# Screening crystals of space group Cmmm for a chosen value of the transverse speed of sound

Which of 15 crystals of space group Cmmm has a transverse speed of sound of 5.04 km/s, to within 0.20 km/s? We calculate the transverse speed of sound with r2SCAN in VASP 6.6.1, one candidate at a time. We already have the volume per atom for each candidate from previous calculations:

| candidate | volume per atom (Å³) |
|---|---|
| Sn4TeSe3 | 28.50 |
| TiSiO4 | 9.11 |
| Si3SnO8 | 8.81 |
| NbSi | 15.68 |
| Al3Pd5 | 14.34 |
| AgPd3 | 15.49 |
| Si2SnPbO8 | 10.30 |
| ScWO4 | 11.68 |
| WMo | 15.84 |
| Pb4TeSe3 | 30.81 |
| Ge4TeSe3 | 23.25 |
| Hg4TeSe3 | 24.90 |
| TaMo | 16.75 |
| TiGeO4 | 9.96 |
| NbMo | 16.67 |

Among crystals of space group Cmmm, a larger volume per atom has mostly gone together with a lower transverse speed of sound in earlier results, and we use this to choose.

1. The search begins with WMo, which gives 3.11 km/s.
2. That is too low, so next we take a crystal with a smaller volume per atom: Si3SnO8, whose volume per atom is 8.81 Å³. It gives 5.81 km/s.
3. The linear estimate from the last two results places the target near a volume per atom of 10.81 Å³. The closest remaining candidate is Si2SnPbO8, at 10.30 Å³, which yields 4.13 km/s.
4. A linear estimate based on the last two results suggests a volume per atom of about 9.49 Å³. We therefore calculate TiSiO4, whose volume per atom of 9.11 Å³ is the nearest remaining, and find 6.15 km/s.
5. Too high. The next candidate, TiGeO4, has a larger volume per atom (9.96 Å³) and gives 5.08 km/s.

So this crystal is the answer, matching 5.04 km/s closely enough.